**Searching among crystals of space group Pm for a target density of states near the Fermi level**

Which of 11 crystals of space group Pm has a density of states near the Fermi level of 0.25 states/eV per atom, within 0.02 states/eV per atom? To answer this, the density of states near the Fermi level was calculated one candidate at a time using r2SCAN in VASP 6.6.1. These calculations start from crystal structures which had been relaxed with PBE+D3(BJ) beforehand.

Since the mean atomic mass is already available for every candidate, it is given in the following table.

```
candidate	mean atomic mass (u)
ReMoSe2S2	84
HfSnTe2Se2	118
TaPtSeS3	92
TiMoSe2S2	61
ZrSnTe2Se2	104
ZrVTe2Se2	93
NbMoSe2S2	68
Hf2P3I3	104
ZrSnSe2S2	72
TaMoSe2S2	83
NbWS4	67
```

For crystals of space group Pm, earlier results indicate that a higher mean atomic mass usually goes together with a lower density of states near the Fermi level. This helped in deciding which candidate to try.

Starting with NbWS4, the density of states near the Fermi level comes out as 0.41 states/eV per atom.

The value is above the target, so the search moves to a candidate with a higher mean atomic mass. This is ReMoSe2S2, whose mean atomic mass is 84 u, and it gives 0.44 states/eV per atom.

Contrary to the rule of thumb, the result for ReMoSe2S2 went away from the target, showing that the mean atomic mass is not all that counts, and so the search carries on. Since the result is too high, I chose a crystal with a higher mean atomic mass next, namely ZrSnTe2Se2 (104 u), and it gives 0.25 states/eV per atom.

That is within the tolerance, which identifies this crystal as the one being searched for.